# A survey of crystals that contain sodium in search of a wanted band gap

The question here is which of 13 crystals that contain sodium has a band gap of 1.251 eV, within 0.300 eV. The band gap is calculated with HSE06 in VASP, one candidate at a time. Before these calculations, all structures were relaxed with r2SCAN. The candidates and their known mean atomic mass are these:

| candidate | structure | mean atomic mass (u) |
|---|---|---|
| Na4CuPdF8 | P-1 | 30 |
| Na3Sc3Ga2N6 | P-6 | 31 |
| NaScF4 | R-3m | 24 |
| NaCuSe | P4/nmm | 55 |
| NaCo2AgO4 | C2/m | 39 |
| NaIO4 | I4_1/a | 36 |
| NaTaP2 | R-3m | 66 |
| NaLaZr2O6 | Fm-3m | 44 |
| KNaNb2O6 | R3m | 34 |
| Na3LuF6 | P2_1/c | 36 |
| Na3ScF6 | Fm-3m | 23 |
| NaLuRhSb | F-43m | 106 |
| NaV2O5 | Pmmn | 26 |

Earlier results help here. Among crystals that contain sodium, those whose mean atomic mass is higher mostly have a band gap that is smaller, and this guides the choice.

The first candidate is Na3ScF6, and its band gap comes out as 7.833 eV. Being above the target, this points to a higher mean atomic mass, so we try NaTaP2 at 66 u. It yields 0.000 eV. Following a straight line through the previous two results leads to a mean atomic mass of about 59 u, so the next candidate is NaCuSe, at 55 u. It gives 1.267 eV. It matches the target of 1.251 eV, and the search stops with this crystal.